Target ionisation energy of ZnTe (zinc blende) by varying the thickness of a film with (110) faces

At which thickness of a film with (110) faces does the ionisation energy of ZnTe (zinc blende) reach 5.252 eV, within 0.004 eV? Calculations with PBE in GPAW 26.7.0 answer this. We can run at 6.6, 10.9, 15.3 and 19.7 Å and at no other setting.

First result: 5.166 eV, at 19.7 Å.

Since the first run was already at an end of the range and came out too low, all remaining settings lie on one side. 15.3 Å is next and gives 5.175 eV.

The step helped but fell short. A run further on, at 10.9 Å, gives 5.193 eV.

Still short of the target after the last step, we go further to 6.6 Å, which yields 5.251 eV.

The target, 5.252 eV, is met within tolerance, and the search ends.